### A numerical search through crystals of space group Pmm2 that contain oxygen for a wanted shear modulus

Aim: a crystal among 9 crystals of space group Pmm2 that contain oxygen with a shear modulus of 84 GPa, within 3 GPa. Method: SevenNet-0+D3(BJ) in SevenNet, one candidate at a time. From earlier calculations I already have the formation energy for every candidate:

\begin{tabular}{lr}
\hline
candidate & formation energy (eV/atom) \\
\hline
NaLiTa2O6 & -2.70 \\
Sr2ZrHfO6 & -3.40 \\
NaYSO & -2.15 \\
In2BrClO2 & -1.48 \\
NbAlPb2O6 & -2.18 \\
KLaHf2O6 & -3.42 \\
YAgSO & -1.67 \\
KLiTa2O6 & -2.73 \\
Zr2SeO3 & -2.71 \\
\hline
\end{tabular}

I guide the choice by a trend seen in earlier results for crystals of space group Pmm2 that contain oxygen: those with a higher formation energy mostly have a lower shear modulus.

Run 1: NaYSO, with a shear modulus of 9 GPa. Too low. The next candidate has a lower formation energy: KLaHf2O6 (−3.42 eV/atom). The result is 82 GPa. With this crystal the target is met, and I end the search after two runs.